Finding the right strain along [0001] under uniaxial stress for a chosen volume per atom in NbMoCN (P3m1)

We want the strain along [0001] under uniaxial stress at which NbMoCN (P3m1) has a volume per atom of 10.534 Å³, to within 0.005 Å³, and we find it with r2SCAN calculations in VASP 6.6.1. The possible settings are 0, +0.5, +1 and +1.5 %. Runs at other values are not an option.

We start at 0 % and get 10.469 Å³.

The value so far is too low. Since stretching a crystal usually gives it more volume, the next setting to try is +1 %, which gives 10.531 Å³.

With this result inside the tolerance, the search is complete after two runs.